**Tuning the density of AuPdPb4 (I422) through the biaxial strain in the (001) plane**

The question was which biaxial strain in the (001) plane brings the density of AuPdPb4 (I422) to 12.64 g/cm³, give or take 0.02 g/cm³. I answered it with r2SCAN runs in VASP 6.6.1. We can only run it at -2.4, -1.2, 0, +1.2 and +2.4 %.

I started at 0 %. That gave 12.54 g/cm³. We are too low at this point. It is known that stretching a crystal usually lowers its density. That points to −2.4 %, which gives 12.72 g/cm³. A straight line through the two latest results hits the target near −1.3 %. The nearest setting is −1.2 %, and there the result was 12.64 g/cm³. This lies within the tolerance of the target. The search took three runs.